Which of 11 crystals that contain arsenic has a longitudinal speed of sound of 4.34 km/s, within 0.07 km/s? We calculate the longitudinal speed of sound one candidate at a time with PET-OMat-S in UPET 0.3.1.

For each candidate, the mean nearest-neighbour distance from earlier calculations is as follows.

| candidate | mean nearest-neighbour distance (Å) |
|---|---|
| In8Sb3As4N (P3m1) | 2.64 |
| In4SbAsP2 (Pmm2) | 2.65 |
| Mg2HgAs2 (P3m1) | 2.75 |
| In7As5P2 (R3m) | 2.64 |
| GaIn7Sb7As (R3m) | 2.80 |
| Na4HgAs2 (R-3m) | 2.81 |
| Zn2Sn2As3P (C2) | 2.48 |
| Ge3As4 (P-43m) | 2.51 |
| Al8SbAs7 (Pmm2) | 2.49 |
| ZnAsS (Pnma) | 2.38 |
| Al2SbAs (P3m1) | 2.55 |

In earlier results for crystals that contain arsenic, the ones whose mean nearest-neighbour distance is larger mostly have a longitudinal speed of sound that is lower, so the mean nearest-neighbour distance is a useful guide here. Our first calculation is for In8Sb3As4N and gives 3.34 km/s. Below the target. Zn2Sn2As3P has a smaller mean nearest-neighbour distance, 2.48 Å, and gives 4.34 km/s. So this is the one, and no further candidates need checking.